## Finding the biaxial strain in the (0001) plane at which LiO (P6_3/mmc) reaches a chosen in-plane stress

The aim here is to find the biaxial strain in the (0001) plane at which the in-plane stress of LiO (P6_3/mmc) reaches -4.2 GPa, within 0.4 GPa. This is done with calculations using r2SCAN in GPAW 26.7.0. Calculations can only be carried out at the following settings: -1.5, -0.75, +0.75 and +1.5 %.

A first run is made at -0.75 %, and it gives -1.9 GPa. The current result is too high. From physics it is known that more stretching needs more tensile stress. Following this, the next run used -1.5 % and gave -3.9 GPa. This is within the tolerance of the target, so the search ends here.